This search concerns ZrNiPt2Ge4 (Pm). We want its uniaxial stress to come to -0.4 GPa, within 0.1 GPa, by choosing the strain along [010] under uniaxial stress. Each setting is calculated with PET-OMat-S in UPET. The runs are limited to -2, -1, +1 and +2 %.

The first run is at +1 %. It gives 0.6 GPa. So far the result is too high. Since more stretching needs more tensile stress, we move to -2 %. The result is -0.8 GPa. By a straight line through the last two points, the target lies at about -1.1 %. We run at -1 %, the nearest setting. This gives -0.4 GPa. The result agrees with -0.4 GPa within the tolerance. The search ends after three runs.